On the biaxial strain in the (0001) plane at which Si2GeSn (P3m1) attains a set mean nearest-neighbour distance

The biaxial strain in the (0001) plane is to be found at which Si2GeSn (P3m1) has a mean nearest-neighbour distance of 2.432 Å, within 0.003 Å. Calculations are done with r2SCAN in GPAW 26.7.0. Calculations are possible at -3, -1.5, 0, +1.5 and +3 % and at no other setting.

At 0 %, the first result is 2.464 Å.

The value so far is too high. Since stretching a crystal usually moves its atoms apart, −3 % was run next. It gave 2.433 Å.

This result lies within the tolerance, so no further runs are needed. Total: two runs.